# Tuning the in-plane stress of Cu5AgSn2 (Pmm2) by biaxial strain in the (001) plane

The in-plane stress of Cu5AgSn2 (Pmm2) should come to 2.30 GPa, within 0.20 GPa. The biaxial strain in the (001) plane that achieves this is sought with PBEsol in VASP. Runs are possible only at -1.6, -0.8, +0.8 and +1.6 %.

At +0.8 %, the first result is 1.26 GPa. The value so far is too low. Since more stretching needs more tensile stress, the next setting is +1.6 %. It gives 2.43 GPa. Here the search ends, since the result is within the tolerance.